To find the biaxial strain in the (0001) plane at which Zn3CdO4 (P3m1) has a volume per atom of 12.825 Å³ (within 0.020 Å³), I ran a series of PBEsol calculations in Quantum ESPRESSO 7.5. Runs are possible at -1.5, -0.75, 0, +0.75 and +1.5 % and at no other settings.

At +1.5 %, the calculation gives 12.974 Å³. Because stretching a crystal usually gives it more volume, and the current value is too high, the appropriate next step is 0 %. The run there gives 12.780 Å³.

Since the target is bracketed by 0 % and +1.5 %, I tried +0.75 %, which lies between them, and obtained 12.878 Å³. Between 0 % and +0.75 %, two adjacent settings, the result passes the target of 12.825 Å³, but neither lies within the tolerance. The search therefore concludes without a match. The nearest result is that of 0 %, at 12.780 Å³, and a straight line between the two results suggests the target would be reached at approximately +0.34 %.